A chosen strain normal to the plane for GaAlSb2 (C2/m), reached by varying the biaxial strain in the (001) plane

We look for the biaxial strain in the (001) plane that brings the strain normal to the plane of GaAlSb2 (C2/m) to 1.250 % (tolerance 0.200 %), calculating with PBE in VASP 6.6.1. The available settings are -2, -1, +1 and +2 %, and no others.

The search begins at +1 %, with a result of -0.664 %. So far the result is too low. We know that a crystal that is stretched in a plane usually gets thinner across it. That points to -1 %, which gives 0.795 %. A straight line through the last two runs reaches the target at about -1.6 %. The nearest available setting is -2 %, which gives 1.896 %. This search comes up empty. The results for -2 % and -1 %, which are next to each other, bracket 1.250 %, but neither is within the tolerance. -1 % gets closest, at 0.795 %. A straight line between them crosses the target at roughly -1.4 %.

Here are the runs from this text, listed in order.

| strain (%) | normal strain (%) |
|---|---|
| 1 | -0.664 |
| -1 | 0.795 |
| -2 | 1.896 |